Which biaxial strain in the (0001) plane gives ZnSiN2 (P3m1) the wanted longitudinal speed of sound

This entry looks for the biaxial strain in the (0001) plane at which ZnSiN2 (P3m1) has a longitudinal speed of sound of 8.250 km/s, within 0.020 km/s. The runs use PBEsol in Quantum ESPRESSO 7.5. Runs are available only at -2, -1, 0, +1 and +2 %.

The first run, at 0 %, gives 8.032 km/s. This falls short of the target. To learn which way the value moves, the next run is at -1 %. The result is 8.146 km/s. The last two points, joined by a straight line, meet the target at about -1.9 %. The closest setting on offer is -2 %. There the value is 8.257 km/s. That is within the allowed distance from 8.250 km/s. The search is complete.